### Identifying a crystal with a given effective hole mass among crystals that contain zinc

Sequential PBEsol calculations in Quantum ESPRESSO are used to identify, among 10 crystals that contain zinc, a crystal with an effective hole mass of 2.83 mₑ within 0.08 mₑ. Earlier calculations give the band gap of each candidate:

```
candidate       structure  band gap (eV)
MgZn3Hg2Te6            Cm          0.384
ZnSiO3               Pnma          3.800
Zn8Cd2TeSeS8           Pm          0.556
VZn2BO6                R3          2.308
ZnO           zinc blende          0.617
ZnIn4CdS8           F-43m          1.150
Zn4Te2SeS              Pm          0.336
Zn4PbSe5              R3m          0.616
Zn5Cd2Te7             R3m          0.822
Zr3HfZn4O12            R3          3.668
```

For crystals that contain zinc, a larger effective hole mass is mostly found together with a larger band gap, according to earlier results. Candidates are chosen accordingly.

1. The search starts with ZnO: 0.35 mₑ.
2. The last value lies below the target. Moving to a larger band gap, Zr3HfZn4O12 (3.668 eV) is calculated, and 2.84 mₑ is obtained.

With this result, the crystal matching the target of 2.83 mₑ is found.